## Protocol: finding a chosen ionisation energy within a set of films with (11-20) faces

This experiment searches 14 films with (11-20) faces for an ionisation energy of 4.946 eV, allowing 0.090 eV either way. Each candidate is calculated separately with PBE+D4, using VASP. Before these calculations, the crystal structures had been relaxed with PBEsol. The band gap of each candidate is known from earlier calculations and is listed in the table below.

| candidate | crystal structure | film | band gap (eV) |
|---|---|---|---|
| AlBBiAs(11-20) | R3m | 7.9 Å | 0.45 |
| CaAl2Si2(11-20) | P-3m1 | 8.3 Å | 0.39 |
| K3Ca3C3S2O7F3(11-20) | – | 8 Å, S at the surface | 3.39 |
| MgCdTe2(11-20) | R3m | 6.9 Å | 1.94 |
| In2AsP(11-20) | R3m | 10.6 Å | 0.91 |
| InN(11-20) | wurtzite | 3.5 Å | 1.08 |
| MgCdSeS(11-20) | R3m | 6.2 Å | 2.25 |
| BaSrNF(11-20) | R3m | 5.8 Å | 0.34 |
| GaAs(11-20) | wurtzite | 12.0 Å | 1.13 |
| K2ZnCdBi2(11-20) | P-6m2 | 9.6 Å | 0.63 |
| Al2GaP2N(11-20) | P3m1 | 3.6 Å | 1.85 |
| ZnS(11-20) | wurtzite | 7.6 Å | 2.80 |
| LiInAsCl(11-20) | R3m | 4.2 Å | 2.18 |
| K3Ca3Se2C3O7F3(11-20) | – | 8 Å, Se at the surface | 2.80 |

Among films with (11-20) faces, a larger band gap has mostly gone together with a higher ionisation energy in earlier results. The search uses this as a guide. The first candidate is LiInAsCl(11-20), with an ionisation energy of 5.359 eV. The value is too high. We move to a smaller band gap and take Al2GaP2N(11-20) (1.85 eV), which gives 5.637 eV. Al2GaP2N(11-20) takes the value further from the target, not closer, which shows that the band gap is only part of the picture. The search carries on. Since the value is too high, the next crystal should have a smaller band gap. The choice is GaAs(11-20), at 1.13 eV, and it yields 4.992 eV. The deviation is within the tolerance. The crystal sought has therefore been found after three runs.